At which biaxial strain in the (100) plane does the density of GaAlN2 (Cm) reach 4.524 g/cm³, to within 0.008 g/cm³? Calculations with MACE-MPA-0 in MACE answer the question. The available runs cover -0.75, 0, +0.75 and +1.5 % and nothing in between.

We start at 0 % and obtain 4.629 g/cm³. It is known that stretching a crystal usually lowers its density. With the current value too high, the search moves to +0.75 % and obtains 4.574 g/cm³.

A straight line through the last two runs reaches the target at about +1.43 %. The nearest available setting is +1.5 %, which gives 4.521 g/cm³. This lies close enough to the target to end the search.